Finding a crystal with a set shear modulus among crystals of three elements

We have 13 crystals of three elements and want one with a shear modulus of 91 GPa, allowing 4 GPa. Calculations with PET-OMat-S in UPET 0.3.1 are made for one candidate at a time. We start from values of formation energy that were already calculated for every candidate:

| candidate | structure | formation energy (eV/atom) |
|---|---|---|
| Si8PbC | R3m | 0.3610 |
| CrRh10W | Cm | -0.1048 |
| Ga4InN5 | R3m | -0.3570 |
| Zn2AlCu3 | P4/mmm | -0.1410 |
| AlCo2Cu2 | I4/mmm | -0.0707 |
| Ga3Sb2P | Imm2 | -0.1991 |
| Zr3HfN4 | P-6m2 | -1.7717 |
| ZrCrN2 | P-3m1 | -0.8935 |
| TiWC | Pna2_1 | -0.4758 |
| BaSrSi | half-Heusler | -0.3073 |
| Zn6AsP3 | R-3m | -0.0064 |
| CuAgPt | half-Heusler | 0.2418 |
| NbCo2Rh | P4/mmm | -0.2570 |

We let earlier results for crystals of three elements guide the choice. In those, a higher formation energy mostly came with a lower shear modulus.

First we calculate TiWC and find 103 GPa. Since we are above the target, we choose a crystal with a higher formation energy. Ga4InN5, at -0.3570 eV/atom, gives 91 GPa. This is the crystal we were looking for, and the search ends here after two runs.